My goal was to find, among 10 crystals that contain aluminium, one whose Debye temperature comes to 580.7 K within 10.0 K. I ran SevenNet-0 calculations in SevenNet for one candidate at a time. I already had the mean atomic mass for all of them:

```json
[
  {"candidate": "Ca2TaAlO6", "structure": "Fm-3m", "mean atomic mass (u)": 38},
  {"candidate": "Ga3AlN4", "structure": "Pm-3m", "mean atomic mass (u)": 37},
  {"candidate": "Y4AlN5", "structure": "I4/mmm", "mean atomic mass (u)": 45},
  {"candidate": "TaAl12", "structure": "Im-3", "mean atomic mass (u)": 39},
  {"candidate": "AlIn2Sb2As", "structure": "P3m1", "mean atomic mass (u)": 96},
  {"candidate": "LaScAl4", "structure": "F-43m", "mean atomic mass (u)": 49},
  {"candidate": "Al4Ni3Ag", "structure": "P4/mmm", "mean atomic mass (u)": 49},
  {"candidate": "Al5Ni3CuRh", "structure": "P4mm", "mean atomic mass (u)": 48},
  {"candidate": "YAlO3", "structure": "Imma", "mean atomic mass (u)": 33},
  {"candidate": "Al2CuAg", "structure": "R3m", "mean atomic mass (u)": 56}
]
```

For crystals that contain aluminium, previous results suggest that a higher mean atomic mass tends to mean a lower Debye temperature, and I picked candidates accordingly. First up was YAlO3, at 619.6 K. The result exceeded the target, and a candidate with a higher mean atomic mass was chosen, Ga3AlN4 at 37 u. This gave 644.6 K. Ga3AlN4 went the wrong way, contrary to what I expected from its mean atomic mass. So mean atomic mass is only part of the picture, and I continued. We need to come down, so we try a higher mean atomic mass: Y4AlN5 at 45 u, which gives 574.4 K. So this one fits, and I did not need to look further.